The task is to find the pressure that brings the shortest interatomic distance of CdSe (zinc blende) to 2.72 Å, within 0.01 Å, with PBE calculations in the unnamed plane-wave code. Calculations are available only at -2, -1, 0, 0.9, 2.1, 4.5, 9, 15 and 30 GPa.

The search starts at 15 GPa, which gives 2.50 Å. The value so far is too low. Since pressure usually brings the atoms closer together, the next setting is 9 GPa, which gives 2.56 Å. Drawn through the last two runs, a straight line meets the target at about -7.00 GPa. The next run is at -2 GPa, the nearest setting, and gives 2.73 Å. With this value inside the tolerance, no further runs are needed.